Crystals that contain tin: search for a prescribed electronic permittivity

Calculations with PBE+D3(BJ) in VASP 6.6.1 are carried out on 13 crystals that contain tin, one at a time, to find one with an electronic permittivity of 3.469, within 0.200.

For all candidates, the band gap has already been calculated. The values are collected below.

| candidate | structure | band gap (eV) |
|---|---|---|
| ZnSn3O4 | I4mm | 1.3 |
| Sn2I3Br | P3m1 | 1.7 |
| SnCl4 | P2/c | 2.3 |
| MgSnO2 | I4mm | 1.9 |
| CaSnO2 | P4mm | 1.4 |
| HfSn2S6 | P-3m1 | 1.0 |
| HfSnS4 | P-3m1 | 0.9 |
| TiSnN2Cl2 | Pmm2 | 1.4 |
| PtSnS4 | P-3m1 | 0.6 |
| ZnSn5O6 | Pmm2 | 0.3 |
| ZrSn2S6 | P-3m1 | 0.9 |
| Sn3PbI8 | P-3m1 | 1.8 |
| SnS2 | CdI2 type | 1.2 |

The selection of candidates is guided by earlier results for crystals that contain tin, in which a larger band gap mostly goes with a lower electronic permittivity.

The first calculation is carried out for ZnSn3O4 and yields an electronic permittivity of 7.467. As the result is too high, a candidate with a larger band gap is taken next. For SnCl4 (2.3 eV), the calculation gives 3.479. The value agrees with the target of 3.469 within the tolerance, so this crystal is the one being looked for.